### The share of P replaced by As at which In4SbP3 (P-43m) attains a given Debye temperature

The question is at which share of P replaced by As the Debye temperature of In4SbP3 (P-43m) reaches 214 K, within 2 K. Calculations with PET-MAD-S 1.6 in UPET answer it. Runs could be performed at 0, 33.3, 66.7 and 100 % and at no other settings.

The search starts at 66.7 %, which gives 226 K. This is too high, and a single run does not show which way to go, so a second run is made at 0 %. It gives 251 K. A linear estimate from the last two runs puts the target near 99 %. The closest setting available is 100 %, which gives 215 K. With this value inside the tolerance, no further runs are needed.

The runs described above are listed below in the order in which they were made.

| share replaced (%) | elastic Debye temperature (K) |
|---|---|
| 66.7 | 226 |
| 0 | 251 |
| 100 | 215 |